### Worked example: finding the biaxial strain in the (001) plane at which NaMgAs (P4/nmm) reaches a chosen in-plane stress

In this exercise we ask at which biaxial strain in the (001) plane the in-plane stress of NaMgAs (P4/nmm) reaches -0.72 GPa, within 0.10 GPa. We answer it with PET-OMat-S calculations in UPET. Keep in mind that results can be obtained for -2, -1, +1 and +2 % only, so those are the settings we can check.

Run one is at -2 % and yields -1.49 GPa. The current value is too low, and more stretching needs more tensile stress. Both together point to -1 % as the next setting. Running it gives -0.70 GPa. That is within the tolerance of the target, so no further runs are needed. Interpolated between the calculated points, the exact value of -0.72 GPa falls near -1.03 %.